Question: at which biaxial strain in the (001) plane does the density of Ba2ZrTiO6 (P4/mmm) reach 6.06 g/cm³, within 0.01 g/cm³? We answer this with MACE-MPA-0 calculations in MACE. Runs are only possible at -2.25, -1.5, -0.75 and 0 %.

At 0 %, the first calculation gives 5.94 g/cm³. So far the result is too low. From physics, stretching a crystal usually lowers its density. The next setting is chosen on the side this points to. −1.5 % gives 6.06 g/cm³. This value is close enough to the target of 6.06 g/cm³. The search took two runs.